Using PET-OMat-S in UPET, calculate the elastic constant C12 of 15 crystals with the zinc-blende structure one by one until one comes to 70.7 GPa within 4.0 GPa.

The candidates and their mean nearest-neighbour distances, known from earlier runs:

```
candidate  mean nearest-neighbour distance (Å)
CdSe                                     2.688
ZnSe                                     2.485
SiSn                                     2.629
NiN                                      1.869
CuSe                                     2.378
HgS                                      2.597
GaSb                                     2.691
HgSe                                     2.715
GePb                                     2.793
TaGe                                     2.530
BeTe                                     2.454
CdTe                                     2.870
HgTe                                     2.888
ZrC                                      2.205
SiGe                                     2.425
```

Earlier results for crystals with the zinc-blende structure show that those with a larger mean nearest-neighbour distance mostly have a lower elastic constant C12. Used this to choose the next candidate. Started with ZnSe. Its elastic constant C12 comes out at 44.0 GPa. Too low, so next a crystal with a smaller mean nearest-neighbour distance: CuSe (mean nearest-neighbour distance 2.378 Å), which gives 68.3 GPa. This is the crystal sought (target 70.7 GPa). Search stopped after two runs.